For Pd3PtSi4 (Cmc2_1), the question was at which share of Si replaced by Ge its shear modulus would equal 45.0 GPa, to within 0.3 GPa. Runs with PET-OMat-S in UPET were made to answer it. Runs were possible at 0, 25, 50, 87.5 and 100 % and at no intermediate or further settings.

A first run was made at 25 % and gave 55.8 GPa.

The value was too high. Since one run alone did not show which way to go, a second run followed at 0 %, giving 57.6 GPa.

Reversing the direction of the last step, a run at 50 % gave 50.9 GPa.

That step moved towards the target without reaching it, and a run further on, at 87.5 %, gave 45.9 GPa.

A linear estimate from the last two runs put the target at about 94 %, so the next run was made at the nearest available setting, 100 %. It gave 45.1 GPa.

The result lay within the tolerance of the target, so the search for 45.0 GPa was complete after five runs.

All runs described above are listed below in the order in which they were carried out.

\begin{tabular}{lr}
\hline
share replaced (\%) & shear modulus (GPa) \\
\hline
25 & 55.8 \\
0 & 57.6 \\
50 & 50.9 \\
87.5 & 45.9 \\
100 & 45.1 \\
\hline
\end{tabular}